# CsGeCl3 (R3m): the share of Cl replaced by Br that gives the wanted formation energy

At which share of Cl replaced by Br does the formation energy of CsGeCl3 (R3m) come to −1.48 eV/atom, within 0.01 eV/atom? This is determined with r2SCAN in GPAW 26.7.0. No settings other than 0, 33.3, 66.7 and 100 % were considered in the runs.

Starting at 66.7 %, a value of −1.42 eV/atom is obtained.
As the result is too high and its dependence on the setting is not yet known, 0 % is tried as a second point. It yields −1.54 eV/atom.
Linear estimation from the last two results gives about 33 %. At 33.3 %, the nearest setting available, −1.48 eV/atom is obtained.
This meets the target: at 33.3 %, −1.48 eV/atom is obtained, after three runs in all.